Which of 11 crystals that contain titanium has a volume per atom of 16.7 Å³, within 0.5 Å³? To answer this, we calculated the volume per atom of the candidates one at a time, with PBE in VASP 6.6.1. Below, each candidate appears with its mean atomic mass, which was available from the outset.

```
candidate     structure  mean atomic mass (u)
Ti2BN3            P-3m1                  24.8
TiB4              Pm-3m                  18.2
Ti2Se3            P-3m1                  66.5
Ti4Ru              Fmmm                  58.5
Ti5C              F-43m                  41.9
Ti2Hg            P4/mmm                  98.8
TiB2           P6_3/mmc                  23.2
Ti2Si      antifluorite                  41.3
Ti7Si             Fm-3m                  45.4
Ti2PtTe3           P6mm                 112.3
TiBrF3           I4/mcm                  37.0
```

The selection was guided by the trend seen earlier for crystals that contain titanium, in which a higher mean atomic mass mostly comes with a larger volume per atom.

We began with Ti2PtTe3 and obtained a volume per atom of 23.6 Å³. This is too high, so we turned next to a crystal with a lower mean atomic mass, namely Ti4Ru, whose mean atomic mass is 58.5 u. It gave 16.3 Å³. With this result the sought crystal had been found, and no further candidates were examined.